This search looks among 12 crystals that contain niobium for one whose density of states near the Fermi level is 0.228 states/eV per atom within 0.030 states/eV per atom, calculating candidates one by one with PBE in SIESTA 5.4.2.

For each candidate, the mean nearest-neighbour distance has already been calculated, and these values are collected in the following table.

```
candidate           mean nearest-neighbour distance (Å)
NbW2Mo2 (Fmmm)                                     2.74
Nb2SnS (Imm2)                                      2.60
NbPtSi2 (Pmmm)                                     2.69
NbN (NiAs type)                                    2.22
TiNbCu2 (Pmm2)                                     2.70
TaNbSe5 (Amm2)                                     2.53
Sr2TiNbO6 (I4/m)                                   2.14
NbRu3 (Cu3Au type)                                 2.76
NbP (WC type)                                      2.55
TaNbC2 (P4/mmm)                                    2.24
NbRu2 (I4/mmm)                                     2.66
Ba2NbRuO6 (Fm-3m)                                  2.19
```

Previous results for crystals that contain niobium suggest that their density of states near the Fermi level mostly rises with the mean nearest-neighbour distance, being higher where the mean nearest-neighbour distance is larger. This relation guided which candidates were tried. The first candidate is Nb2SnS, whose density of states near the Fermi level comes out as 0.473 states/eV per atom. This is too high, so a crystal with a smaller mean nearest-neighbour distance comes next: TaNbSe5, whose mean nearest-neighbour distance is 2.53 Å. It gives 0.624 states/eV per atom. With TaNbSe5, the result moves away from the target despite the rule of thumb, so the mean nearest-neighbour distance is not the only factor. The search goes on. Since the result lies above the target, we turn to a crystal with a smaller mean nearest-neighbour distance, namely NbN (2.22 Å), which yields 0.209 states/eV per atom. Since this result lies within the tolerance, the crystal is the one sought, and no further candidates were needed.